# How the strain along [0001] under uniaxial stress can be chosen to give TiSn3Se4S4 (P3m1) a set uniaxial stress

Our aim is to find the strain along [0001] under uniaxial stress at which TiSn3Se4S4 (P3m1) has a uniaxial stress of -0.31 GPa, within 0.06 GPa. To this end we carry out a series of PBE+D3(BJ) calculations in VASP 6.6.1. The calculations, however, can be carried out only at -2, -1, +1 and +2 %, so any answer has to come from among these settings.

The first run, at -2 %, gives -0.71 GPa. To correct a value that is too low, we use the fact that more stretching needs more tensile stress. It points to -1 % as the next setting, for which we find -0.34 GPa. That falls within the tolerance, so no further runs are needed, and the search is complete after two runs.